Finding a crystal with a chosen ionisation energy among films with (010) faces that contain oxygen

Using SIESTA with PW91, I determine which of 11 films with (010) faces that contain oxygen has an ionisation energy of 5.439 eV, to within 0.100 eV, by calculating one candidate after another. The crystal structures were relaxed beforehand with PBEsol. For each candidate the band gap is available from earlier calculations and is listed here.

<table>
<tr><th>candidate</th><th>crystal structure</th><th>film</th><th>band gap (eV)</th></tr>
<tr><td>Ba2LaTaO6(010)</td><td>C2/m</td><td>12.1 Å</td><td>2.76</td></tr>
<tr><td>Li2NbSbO6(010)</td><td>Amm2</td><td>6.6 Å</td><td>2.19</td></tr>
<tr><td>Ta2O5(010)</td><td>Cmmm</td><td>13.0 Å</td><td>0.84</td></tr>
<tr><td>Pb3Se2C3O7(010)</td><td>–</td><td>8 Å, Se at the surface</td><td>1.70</td></tr>
<tr><td>PbCO3(010)</td><td>–</td><td>8 Å, O at the surface</td><td>3.52</td></tr>
<tr><td>RbKCu2O4(010)</td><td>Amm2</td><td>9.4 Å</td><td>0.26</td></tr>
<tr><td>SiGeO4(010)</td><td>P2_1/c</td><td>8.7 Å</td><td>2.82</td></tr>
<tr><td>Si2N2O(010)</td><td>Cmc2_1</td><td>5.5 Å</td><td>2.69</td></tr>
<tr><td>V2O5(010)</td><td>Pmmn</td><td>11.6 Å</td><td>1.21</td></tr>
<tr><td>MgZnO2(010)</td><td>C2/m</td><td>4.5 Å</td><td>0.19</td></tr>
<tr><td>TiSiN2O(010)</td><td>Cc</td><td>11.6 Å</td><td>1.81</td></tr>
</table>

Earlier results for films with (010) faces that contain oxygen show that those with a larger band gap mostly have a higher ionisation energy. I use this to guide the choice of the next candidate.

I start with MgZnO2(010). Its ionisation energy comes out as 4.046 eV. The last value is too low. I continue with V2O5(010), whose band gap of 1.21 eV is larger, and get 6.425 eV. A straight line through the last two results puts the target at a band gap of about 0.79 eV. Among the remaining candidates, Ta2O5(010) comes nearest (0.84 eV). It gives 5.372 eV. This is the crystal sought. The search is complete.